The aim of this search is an effective hole mass of 0.46 mₑ within 0.04 mₑ among 11 crystals of two elements. The effective hole mass of each candidate was calculated individually with GLLB-SC in GPAW 26.7.0. All calculations used structures that had previously been relaxed with HSE06. The table below gives the band gap of every candidate, taken from earlier calculations.

```
candidate	structure	band gap (eV)
Nb2O5	C2/m	4.7
MgSe	wurtzite	5.0
GeC	zinc blende	2.7
Ta2O5	C2/m	5.8
CaSe	CsCl type	2.3
ZnS	P6_3mc	3.6
SnS2	Fd-3m	2.5
BaO	rock salt	4.6
BeTe	zinc blende	3.1
ZnTe	P6_422	0.7
SiC	zinc blende	2.5
```

Among crystals of two elements, a larger band gap has mostly gone with a larger effective hole mass in earlier results, and I chose candidates accordingly.

The first candidate is Ta2O5, whose effective hole mass comes out as 1.39 mₑ. To bring the result down, I turned to BeTe, which has a smaller band gap of 3.1 eV. Its result is 0.30 mₑ. A linear estimate from the last two points gives a band gap of about 3.5 eV, so I chose ZnS, whose band gap of 3.6 eV is the nearest among the remaining candidates. This gives 0.45 mₑ. With this result, the crystal meets the target value 0.46 mₑ, and no further candidates were needed.